Among 11 crystals that contain hafnium, we look for one with a mean nearest-neighbour distance of 2.010 Å, within 0.030 Å, calculating the mean nearest-neighbour distance with PET-OMat-S in UPET 0.3.1 for one candidate at a time. Below, the candidates are listed together with their known mean atomic mass.

| candidate | mean atomic mass (u) |
|---|---|
| HfSnO4 (P2_1/c) | 60.20 |
| HfTiO4 (Cmmm) | 48.39 |
| HfSnS3O (Cm) | 68.23 |
| Hf2SiN3 (C2/m) | 71.18 |
| ZrHf3O8 (Pmmm) | 62.89 |
| Hf4CN3 (I4/mmm) | 96.00 |
| Hf3Co3SiGe2 (P-62m) | 98.40 |
| HfTiGe2 (Pmmn) | 92.90 |
| HfNbNO3 (P2_1) | 55.57 |
| HfSiO4 (I4_1/amd) | 45.10 |
| ZrHfGa6 (I4mm) | 86.01 |

For crystals that contain hafnium, earlier results indicate that the mean nearest-neighbour distance is mostly larger where the mean atomic mass is higher. We rely on this when choosing candidates. First in line is HfSnO4. Its mean nearest-neighbour distance is 2.088 Å. The result exceeds the target, which points to a lower mean atomic mass. We therefore take HfTiO4 (48.39 u) and obtain 2.003 Å. This is close enough to 2.010 Å to satisfy the tolerance, and we take this crystal as the result.